The task is to find the biaxial strain in the (010) plane at which Si5GeN8 (Pm) has a volume per atom of 10.75 Å³, to within 0.02 Å³. The answer is sought through LDA calculations in VASP. The settings open to calculation are restricted to 0, +0.8, +1.6 and +2.4 %.

The first calculation, at +2.4 %, yields 11.03 Å³. The search has so far produced a value that is too high. Because stretching a crystal usually gives it more volume, it proceeds to +0.8 %, where the result is 10.75 Å³. This falls within the tolerance of the target, so the search ends.